Which of 9 films that contain tellurium has a band gap of 1.093 eV, within 0.050 eV? This is answered by calculating the band gap of one candidate at a time, with PBE in the unnamed plane-wave code.

Listed below is the mean nearest-neighbour distance for each candidate, known from calculations carried out earlier.

```
candidate	crystal structure	film	mean nearest-neighbour distance (Å)
SnPb4Te2Se3(11-20)	R3m	6.7 Å	2.837
Rb2NiTe2(010)	Immm	12.3 Å	2.970
CdHgTeSe(11-20)	P3m1	4.5 Å	2.653
ScSb3Te2Se(11-20)	R3m	6.2 Å	2.816
SnPb2Te2Se(10-10)	P-3m1	7.8 Å	2.976
MgHgTeSe(11-20)	R3m	11.2 Å	2.669
ZnHg2TeS2(100)	Imm2	6.4 Å	2.455
AuGe2SbTe5(11-20)	P3m1	8.6 Å	2.728
La2In4Te3Se3(110)	–	9 Å, La at the surface	3.040
```

Within films that contain tellurium, previous results show an opposite trend between the two properties: as the mean nearest-neighbour distance increases, the band gap mostly decreases. The next candidate is chosen with this in mind.

The search starts with SnPb4Te2Se3(11-20), whose band gap turns out to be 0.602 eV.

The last result is too low, so a crystal with a smaller mean nearest-neighbour distance is next: MgHgTeSe(11-20), whose mean nearest-neighbour distance is 2.669 Å. It gives 1.124 eV.

It matches the target of 1.093 eV, so the search ends here.